The question here is at which strain along [0001] under uniaxial stress the volume per atom of Al2In4Sb3P3 (P3m1) reaches 29.808 Å³, within 0.020 Å³. We answer it with calculations using PBE in CP2K. Results can be looked up for the settings 0, +0.75, +1.5 and +2.25 %, but not for any intermediate setting.

The search begins with a run at +0.75 %. The result is 29.560 Å³. The value so far is too low. Since stretching a crystal usually gives it more volume, the next run moves to +2.25 %, which gives 29.820 Å³. With this result the target of 29.808 Å³ is met, and the search ends.